Finding the pressure at which TaCr2 (P6_3/mmc) reaches a chosen maximum zone-centre phonon frequency without LO shift

The aim here is to find the pressure at which the maximum zone-centre phonon frequency without LO shift of TaCr2 (P6_3/mmc) reaches 373.4 cm⁻¹, within 2.0 cm⁻¹. This is done with calculations using SevenNet-l3i5 in SevenNet. It should be kept in mind that runs are possible only at 0, 5, 10, 15 and 20 GPa.

A first run is made at 0 GPa, and it gives 339.9 cm⁻¹. Since the first result was too low and it came from the setting at the very end of the range, the search had to move in the only direction left. This led to 5 GPa, which gave 355.2 cm⁻¹.

Drawing a straight line through the last two results puts the target at about 10.9 GPa. The closest available setting is 10 GPa, and there the value is 368.3 cm⁻¹. The result is closer but still short of the target, so the next run is at 15 GPa, further in the same direction. It gives 379.9 cm⁻¹. In the end, no setting meets the tolerance. The target of 373.4 cm⁻¹ is bracketed by the neighbouring settings 10 GPa and 15 GPa, of which 10 GPa is closer, giving 368.3 cm⁻¹. If the result changes linearly between them, the target would be reached at about 12.2 GPa.